Using PBEsol in the unnamed code, we will calculate the maximum zone-centre phonon frequency without LO shift of 11 crystals that contain thorium one by one until we find one at 166.0 cm⁻¹, allowing a deviation of 10.0 cm⁻¹.

Here is the volume per atom of every candidate, taken from earlier calculations:

```
candidate          volume per atom (Å³)
ThCo2Sn2 (P4/nmm)                  19.0
ThNi2 (P6/mmm)                     17.6
ThNi2Si2 (I4/mmm)                  15.5
ThPb2 (P4/nmm)                     30.1
ThN (rock salt)                    16.8
ThInTe (P4/nmm)                    28.4
ThMn2Si2 (I4/mmm)                  16.0
ThCs2F6 (P-62m)                    18.9
ThCu2Ge2 (P4/nmm)                  17.1
ThCN (C2/m)                        16.5
Th2Ga (I4/mcm)                     26.5
```

Since earlier results for crystals that contain thorium show that a larger volume per atom mostly comes with a lower maximum zone-centre phonon frequency without LO shift, the volume per atom gives us a hint about where to look.

We begin with ThCu2Ge2. Its calculated maximum zone-centre phonon frequency without LO shift is 251.6 cm⁻¹.

That is too high, so next is a crystal with a larger volume per atom: ThNi2, at 17.6 Å³. It gives 243.1 cm⁻¹.

Because the result is too high, we choose ThCs2F6, whose volume per atom of 18.9 Å³ is larger. Its result is 438.0 cm⁻¹.

This time the rule of thumb did not hold: ThCs2F6 took us further from the target. Clearly the volume per atom is not the only factor, so we go on. Because the result is too high, we choose Th2Ga, whose volume per atom of 26.5 Å³ is larger. Its result is 164.5 cm⁻¹.

Here we have found the crystal we wanted, after four runs.